The target is a maximum zone-centre phonon frequency without LO shift of 520.15 cm⁻¹ for LaLuO3 (P3m1), to within 0.60 cm⁻¹. The setting varied is strain along [0001] under uniaxial stress, and each run uses PBEsol in VASP. Of all possible settings, only -1, 0, +1 and +2 % are covered by calculations.

The first run, at 0 %, gives 516.92 cm⁻¹.

The result falls short of the target. To find the direction, a second run follows at +1 % and yields 512.39 cm⁻¹.

The last two runs, joined by a straight line, point to roughly -0.7 %. -1 % is the closest setting available and yields 519.82 cm⁻¹.

The run at -1 % gives 519.82 cm⁻¹, which meets the target. In total three runs were needed.